Which of the 10 crystals that contain tin reaches an elastic constant C33 of 121.5 GPa, within 4.0 GPa? We answer this by calculating candidates one at a time with PET-OMat-S in UPET.

The table below lists the mean nearest-neighbour distance of each candidate, taken from earlier calculations.

```
candidate   structure  mean nearest-neighbour distance (Å)
Zn5AlAgSn         R3m                                2.665
CdSnS2           R-3m                                2.813
CuAuSn2         P-31m                                2.737
YScSn          I4/mmm                                3.107
CoAgSn2         P-3m1                                2.647
InNiAuSn         P3m1                                2.648
Cs2SnPbCl6     P4/mmm                                3.061
Eu4HgSnS6       P-3m1                                2.910
CuAuPdSn         P3m1                                2.572
Si5Ge2SnC4       P3m1                                1.991
```

For crystals that contain tin, previous results suggest that the mean nearest-neighbour distance and the elastic constant C33 tend to move in opposite directions: a larger mean nearest-neighbour distance mostly means a lower elastic constant C33. The search makes use of this.

The first candidate is Zn5AlAgSn, and its elastic constant C33 comes out as 80.2 GPa.

Too low. We therefore moved to a smaller mean nearest-neighbour distance and took CoAgSn2, with 2.647 Å. It yields 124.0 GPa.

This is within the tolerance, so this crystal is the one sought.